Using rev-vdW-DF2 in VASP, we look for the biaxial strain in the (0001) plane at which the strain normal to the plane of Ge2Sb2Te5 (P-3m1) equals −1.5 % to within 0.2 %. For this question the available settings are -1.5, -0.75, +0.75 and +1.5 %. Intermediate values cannot be run.

A first run at −0.75 % yields 0.8 %. The result so far is too high, and a crystal that is stretched in a plane usually gets thinner across it. On that basis the search continues with +0.75 %, which returns −0.8 %. Drawing a straight line through the last two results, we expect the target at about +1.41 %. The nearest setting we can use is +1.5 %, and it gives −1.5 %. The run at +1.5 %, with −1.5 %, is within tolerance, so +1.5 % is the answer. In total we needed three runs.